Selection from crystals that contain titanium by density of states near the Fermi level

To identify which of 11 crystals that contain titanium has a density of states near the Fermi level of 0.317 states/eV per atom, within 0.020 states/eV per atom, candidates are calculated singly with r2SCAN in the unnamed plane-wave code. The volume per atom of each candidate is known from earlier calculations and is listed below.

| candidate | structure | volume per atom (Å³) |
|---|---|---|
| ZrTiNb2Si4 | Pmm2 | 16.1 |
| TiTaVN3 | P-6 | 10.4 |
| LiTiO2 | P-3m1 | 9.2 |
| Ti2AlCu | P3m1 | 15.4 |
| Ti2O | CdI2 type | 12.1 |
| TiCuRuW | P4mm | 14.3 |
| TiPdRu2Si2 | P-6m2 | 13.8 |
| Ti3Pt | Pm-3n | 15.8 |
| Ti3CrCN3 | Cm | 9.5 |
| Ti2NbAl5 | P4/mmm | 15.9 |
| Ti2VC3 | I4/mmm | 9.7 |

In earlier results for crystals that contain titanium, the density of states near the Fermi level is mostly higher when the volume per atom is larger. This relation is used to select the next candidate.

1. For TiCuRuW, the first candidate, the density of states near the Fermi level comes out as 0.393 states/eV per atom.
2. The result is too high. The next candidate, Ti2O, has a smaller volume per atom (12.1 Å³) and gives 0.323 states/eV per atom.

This matches the target within the tolerance, so this crystal is the one sought.